For Sc2AlN3 (P-3m1), the strain along [0001] under uniaxial stress is sought that brings the uniaxial stress to −4.544 GPa, within 0.400 GPa, using CHGNet 0.3.0+D3(BJ) calculations in the chgnet package. No setting other than -1.6, -0.8, +0.8 and +1.6 % can be run.

A first calculation at −0.8 % returns −2.302 GPa. So far the result is too high. Because more stretching needs more tensile stress, the search moves to −1.6 %. The result there is −4.313 GPa. This matches the target within the tolerance. The search ends here, after two runs.